**Candidates among crystals of space group R-3m for a set maximum zone-centre phonon frequency without LO shift**

SevenNet-l3i5 calculations in SevenNet are run on 10 crystals of space group R-3m, one at a time, until one shows a maximum zone-centre phonon frequency without LO shift of 584.54 cm⁻¹ within 20.00 cm⁻¹.

The following table gives the mean atomic mass, already known, for each candidate.

\begin{tabular}{lr}
\hline
candidate & mean atomic mass (u) \\
\hline
FeNi4Pt2 & 97.25 \\
CuCrO2 & 36.88 \\
NaTaP2 & 66.47 \\
V2GaAg4Si & 78.90 \\
Y2Hf2InN5 & 71.96 \\
Lu4Zn2CuIr & 135.80 \\
Cu2H3BrO3 & 28.67 \\
NiW & 121.27 \\
Cs4NbAlBr12 & 89.47 \\
NiRuGe4 & 75.05 \\
\hline
\end{tabular}

Earlier calculations on crystals of space group R-3m show mean atomic masses and maximum zone-centre phonon frequencies without LO shift mostly moving in opposite directions: a higher mean atomic mass tends to come with a lower maximum zone-centre phonon frequency without LO shift. The search relies on this.

The first candidate is Lu4Zn2CuIr, with a maximum zone-centre phonon frequency without LO shift of 126.44 cm⁻¹. This is too low, so the next candidate has a lower mean atomic mass: NiW, at 121.27 u. It gives 251.72 cm⁻¹. The last two results, joined by a straight line, point to a mean atomic mass of roughly 82.67 u. Among those left, V2GaAg4Si is closest at 78.90 u, and its result is 189.74 cm⁻¹. The rule of thumb fails for V2GaAg4Si, whose result is further from the target. Since the mean atomic mass does not tell the whole story, the search continues. To raise the value, the next choice has a lower mean atomic mass: NaTaP2, with 66.47 u, giving 332.26 cm⁻¹. Drawing a straight line through the last two points gives a mean atomic mass of about 44.47 u for the target. CuCrO2, with 36.88 u, is the nearest remaining candidate and gives 584.43 cm⁻¹. This crystal is the match, and the search concludes.